This search varies the strain along [010] under uniaxial stress for K3TaNb2O9 (Cmmm). The target is a transverse strain of -0.24 %, give or take 0.03 %. The calculations use PET-OMat-S+D3(BJ) in UPET 0.3.1. We can run at -1, -0.5, +0.5 and +1 %. No other settings are possible.

The first run, at -0.5 %, gives 0.13 %. The value so far is too high. We know that a crystal that is stretched in one direction usually shrinks across it. This points to +0.5 % as the next setting. It gives -0.13 %. A straight line through the last two runs reaches the target at about +0.92 %. The nearest available setting is +1 %. It gives -0.26 %. This result meets the target. The search stops after three runs.